Among 12 crystals that contain platinum, one with a maximum zone-centre phonon frequency without LO shift of 187.04 cm⁻¹ (tolerance 8.00 cm⁻¹) is sought. The maximum zone-centre phonon frequency without LO shift is calculated candidate by candidate using PET-OMat-S in UPET.

Known values of mean atomic mass for the candidates are as follows.

<table>
<tr><th>candidate</th><th>structure</th><th>mean atomic mass (u)</th></tr>
<tr><td>CrCd2FePt2</td><td>R3m</td><td>120</td></tr>
<tr><td>MnPt2Sb</td><td>Heusler</td><td>142</td></tr>
<tr><td>Al2Pt</td><td>antifluorite</td><td>83</td></tr>
<tr><td>YPtBi</td><td>half-Heusler</td><td>164</td></tr>
<tr><td>Al8Ni6CuPt</td><td>Pmmm</td><td>52</td></tr>
<tr><td>Pt3Sn</td><td>Cu3Au type</td><td>176</td></tr>
<tr><td>PdPtSiSn</td><td>Pmc2_1</td><td>112</td></tr>
<tr><td>Cu2PtW</td><td>P4/mmm</td><td>127</td></tr>
<tr><td>AlCoNiPt</td><td>Pmmm</td><td>85</td></tr>
<tr><td>Fe2Ni2Pt</td><td>I4mm</td><td>85</td></tr>
<tr><td>Cu2PtRh</td><td>P4/mmm</td><td>106</td></tr>
<tr><td>Fe3Ni5Pt8</td><td>Amm2</td><td>126</td></tr>
</table>

For crystals that contain platinum, previous results suggest that the maximum zone-centre phonon frequency without LO shift is mostly lower when the mean atomic mass is higher, and the candidates are chosen with this in mind.

1. The first calculation, for Fe3Ni5Pt8, gives a maximum zone-centre phonon frequency without LO shift of 274.42 cm⁻¹.
2. The value is above the target. The next candidate has a higher mean atomic mass: Pt3Sn, at 176 u, which gives 166.49 cm⁻¹.
3. The last two results, joined by a straight line, reach the target at a mean atomic mass of approximately 166 u. The next candidate is therefore YPtBi (164 u), giving 153.13 cm⁻¹.
4. The result for YPtBi moved away from the target, against the rule of thumb, so the mean atomic mass is not all that counts. As the result is too low, the search moves to a lower mean atomic mass, choosing MnPt2Sb (142 u). This gives 154.35 cm⁻¹.
5. This is too low, so a crystal with a lower mean atomic mass is tried next: Cu2PtW, whose mean atomic mass is 127 u. It gives 190.21 cm⁻¹.

This is the crystal that matches 187.04 cm⁻¹, so the search finishes here.